**The ionisation energy of films with (110) faces that contain sulfur and the search for a target value**

Sought: a crystal among 10 films with (110) faces that contain sulfur with an ionisation energy of 5.44 eV, to within 0.05 eV. Calculations use PBEsol in VASP 6.6.1, one candidate after another.

The table lists the mean nearest-neighbour distance for each candidate, taken from earlier calculations.

```
candidate	crystal structure	film	mean nearest-neighbour distance (Å)
NaLaS2(110)	I4_1/amd	6.1 Å	2.750
InAgS2(110)	I-42d	8.2 Å	2.431
Mg2SeS(110)	P4/mmm	13.3 Å	2.600
TiSnS4(110)	Imma	5.0 Å	2.343
AlAgS2(110)	I-42d	9.9 Å	2.285
ZrSnS4(110)	–	8 Å, S at the surface	2.442
WSnTe2S2(110)	Imm2	10.7 Å	2.513
MgS(110)	rock salt	3.7 Å	2.383
AgGaS2(110)	I-42d	16.0 Å	2.313
Zn3Se2S(110)	–	12 Å, S at the surface	2.355
```

The choice rests on earlier results for films with (110) faces that contain sulfur, in which a larger mean nearest-neighbour distance mostly comes with a lower ionisation energy.

The first calculation, for ZrSnS4(110), gives 6.19 eV.

The result is too high. Next is Mg2SeS(110), whose mean nearest-neighbour distance is larger at 2.600 Å, and it gives 5.42 eV.

It is therefore the crystal that was sought, and no further candidates need checking.